In this example we had 10 crystals of space group P6/mmm and wanted to find one with a density of 6.072 g/cm³, within 0.200 g/cm³. We calculated the density with PBE in the unnamed code, one candidate at a time. To guide the search, we used the mean atomic mass, which was already known for all candidates. The table below gives it.

```
candidate  mean atomic mass (u)
HfTeO4                       62
MgSi4N                       25
Bi3F                        161
Na2Ta                        76
Ba                          137
Zr2C                         65
Zr2B                         64
Mg7O                         23
Nb2Te                       104
Ga2GeSe2                     74
```

Our choice was guided by earlier results for crystals of space group P6/mmm. In those, a higher mean atomic mass had mostly come with a higher density. The first candidate was Zr2C, and its density came out as 6.559 g/cm³. We were above the target. Following the rule of thumb, we tried HfTeO4, whose mean atomic mass of 62 u is lower. The result was 6.082 g/cm³. Its result fell within the tolerance of the target, and we ended the search after two runs.